The question is which of 16 crystals of four elements has an effective electron mass of 0.12 mₑ, within 0.03 mₑ. The effective electron mass is calculated with PBEsol in VASP, one candidate at a time. Earlier calculations give the band gap for each candidate, as shown below.

| candidate | structure | band gap (eV) |
|---|---|---|
| ScZn4AlO7 | P6_3/mmc | 1.81 |
| La2LuScO6 | P-6m2 | 3.14 |
| Ba6SiSnO10 | I-42m | 1.76 |
| Zn3Hg2SeS4 | I-4m2 | 0.31 |
| Ga2InAsP2 | Cm | 0.81 |
| MgZn3Cd2O6 | P31m | 0.61 |
| Mg4CdSe4S | Imm2 | 2.05 |
| ZnGeBi2O6 | R3 | 3.01 |
| KHf2BiO6 | I-42m | 2.35 |
| Hf3SiGe2N8 | C2/m | 1.18 |
| YAl2GaN4 | Pmmm | 1.70 |
| MgZnPbS3 | P3m1 | 0.62 |
| Zn4Sn4SbP7 | P1 | 0.32 |
| AlGaCdS4 | I-4 | 2.42 |
| Al2Ga3Sb3As2 | Cm | 0.32 |
| ZrSnPb2O6 | R3m | 2.95 |

Earlier results for crystals of four elements show that those with a larger band gap mostly have a larger effective electron mass, and this trend guided the choice.

Starting with Mg4CdSe4S, the calculation gives an effective electron mass of 0.19 mₑ. Too high a value calls for a smaller band gap, so Ba6SiSnO10, with 1.76 eV, follows and gives 0.54 mₑ. For Ba6SiSnO10, the value went in the opposite direction to that expected, so the band gap alone does not determine the outcome. Since the value exceeds the target, the next candidate is Zn3Hg2SeS4, whose band gap is smaller at 0.31 eV. Its result is 0.06 mₑ. According to a linear estimate, the target corresponds to a band gap of about 0.49 eV. The candidate closest to this among those left is MgZn3Cd2O6 (0.61 eV), with a result of 0.13 mₑ. Its result meets the target of 0.12 mₑ within the tolerance, which identifies it as the crystal sought.